# On the choice of biaxial strain in the (111) plane for a specified in-plane stress in SiC (zinc blende)

Calculations with PBE, carried out in Quantum ESPRESSO, are used to find the biaxial strain in the (111) plane at which SiC (zinc blende) has an in-plane stress of -18.7 GPa, to within 2.0 GPa. At settings other than -3, -1.5, +1.5 and +3 %, no runs could be done.

At +3 %, the first calculation yields 15.1 GPa. The current result is too high, and more stretching needs more tensile stress. This fixes the side on which the next setting is chosen. At -1.5 % the calculation gives -9.2 GPa. A straight line fitted through the two latest points meets the target near -3.3 %. The closest setting available, -3 %, yields -19.6 GPa. This lies within the tolerance, and the search ends after three runs.